Which of 11 crystals of two elements has a linear thermal expansion coefficient at 300 K of 11 ×10⁻⁶/K, within 1 ×10⁻⁶/K? The linear thermal expansion coefficient at 300 K is calculated with PET-OMAD-S in UPET 0.3.1, one candidate at a time.

Previous calculations supply the shear modulus for all candidates. They are collected in the following table.

```
candidate            shear modulus (GPa)
BaSe (rock salt)                   20.59
BaO (P6_3/mmc)                     16.07
OsSe2 (Pa-3)                       98.45
V3Sn (Pm-3n)                       41.97
AlN (R3m)                         115.61
Ni4W (I4/m)                        98.21
Ni4Mo (I4/m)                       92.99
Be2B (antifluorite)               134.71
CO2 (I-42d)                       127.24
SiSn2 (I4_1/amd)                   24.48
Al2S3 (R-3c)                       53.22
```

Among crystals of two elements, a higher shear modulus mostly goes with a smaller linear thermal expansion coefficient at 300 K, as earlier results show. The search uses this to pick candidates.

1. Starting with OsSe2, the linear thermal expansion coefficient at 300 K comes out as 8 ×10⁻⁶/K.
2. Below the target: the next choice is V3Sn, with a lower shear modulus of 41.97 GPa, giving 10 ×10⁻⁶/K.

Its value matches the target of 11 ×10⁻⁶/K within the tolerance, so this is the crystal we were looking for.